### A target mean nearest-neighbour distance among crystals of space group P4/mmm

Using PET-OMAD-S in UPET 0.3.1, we calculate the mean nearest-neighbour distance of 13 crystals of space group P4/mmm one at a time until one comes to 2.720 Å, within 0.040 Å.

For each candidate the mean atomic mass is known in advance, as shown in the following table.

```
candidate   mean atomic mass (u)
W2MoO9                     50.64
BaCaTi2O6                  36.91
Mg2SnPBr3                  62.57
SnSb                      120.23
SiH2S                      15.54
CoPdSi4                    46.28
Ca2TiSiO6                  25.21
TiTaMo2                   105.18
NaAgCl2                    50.44
Sc2GaCu                    55.80
Cs2GaTlCl6                 75.26
Al2CoOs                    75.78
SrLi4Se2I2                 58.57
```

Earlier results for crystals of space group P4/mmm show that those with a higher mean atomic mass mostly have a larger mean nearest-neighbour distance. This guides the choice of the next candidate. The first candidate is Al2CoOs, with a mean nearest-neighbour distance of 2.531 Å. That is too low, so next we take a crystal with a higher mean atomic mass: TiTaMo2, whose mean atomic mass is 105.18 u. It gives 2.735 Å. That matches 2.720 Å within the tolerance, so this crystal is the one sought, found after two runs.